At what biaxial strain in the (0001) plane does the mean nearest-neighbour distance of WSe2 (P6_3/mmc) come to 2.5526 Å (within 0.0020 Å)? To find out, we ran GFN1-xTB calculations in tblite 0.8.0. Only a fixed set of settings is available for runs, namely 0, +1.5, +3 and +4.5 %.

At +1.5 %, the first calculation gives 2.5301 Å. So far the result is too low. The physics helps here: stretching a crystal usually moves its atoms apart. Following that, we go to +4.5 %, which gives 2.5539 Å. With that, the result is inside the tolerance and no further runs are needed.